Using the unnamed code at the HSE06 level, we search for the pressure at which ZnAg2SnS4 (I-4) attains a lattice parameter a of 5.833 Å, to within 0.008 Å. Runs are available exclusively at 0, 2, 4 and 8 GPa, and no intermediate settings were examined.

The first calculation, at 8 GPa, gives 5.679 Å.
The result to date is too low. It is established that pressure usually shortens the lattice parameters, so the search continues with 2 GPa, for which a value of 5.781 Å is obtained.
From a linear estimate through the last two points, the target should lie at roughly -1.1 GPa. At 0 GPa, the closest available setting, we obtain 5.838 Å.
With 5.838 Å at 0 GPa, the target is met after three runs.